The aim here is to find the strain along [001] under uniaxial stress at which CaAgO2 (Cmme) attains a density of 5.741 g/cm³, to within 0.007 g/cm³. The density is computed with PBEsol in VASP 6.6.1. Calculations are available only at the following settings: -2.4, -1.2, 0, +1.2 and +2.4 %.

A first calculation at 0 % gives a value of 5.709 g/cm³. The current value is too low, and the physics offers a clear guide here: stretching a crystal usually lowers its density. Following this, the search turns to -2.4 %, where the value is 5.775 g/cm³.

Fitting a straight line to the last two results gives an estimate of about -1.2 %. The nearest available choice is -1.2 %, where the calculation returns 5.742 g/cm³. With the result now inside the tolerance, the search ends. It required three runs in all.